Among 12 crystals that contain tantalum, the search is for a crystal with a maximum instantaneous d-shell moment of 1.64 μB, within 0.03 μB, and the candidates are taken one by one and calculated with PBEsol+DMFT using w2dynamics. The geometries were not relaxed anew here, but taken from an earlier relaxation with r2SCAN. The DMFT results are for the paramagnetic state at 600 K.

As a starting point, the table below collects the maximum lasting d-shell moment of each candidate, as obtained in earlier calculations.

| candidate | max. lasting moment of a d shell (μB) |
|---|---|
| Ti2TaWSi4 (Pmm2) | 0.1 |
| TaPd8 (I4/mmm) | 0.0 |
| TaNbAl6 (P4/mmm) | 0.1 |
| Li2TaNbO6 (R3) | 0.0 |
| Ta3VN5 (Cm) | 0.7 |
| TaWMo4 (Cmmm) | 0.1 |
| Ta2CrRuN2 (P4mm) | 1.1 |
| TaWMoN3 (R3) | 0.1 |
| TiTaMo4 (Cmmm) | 0.1 |
| TaV (CsCl type) | 0.5 |
| Ba2TaFeO6 (Fm-3m) | 4.7 |
| TaVC2 (R-3m) | 0.2 |

Previous results for crystals that contain tantalum suggest a common trend: where the maximum lasting d-shell moment is larger, the maximum instantaneous d-shell moment is mostly larger as well, and the search draws on this. The search begins with TaV, whose maximum instantaneous d-shell moment comes out as 1.92 μB. With the value too high, the next choice is Ti2TaWSi4, which has a smaller maximum lasting d-shell moment of 0.1 μB and gives 1.65 μB. The search therefore ends with this crystal, which matches the target of 1.64 μB after two runs.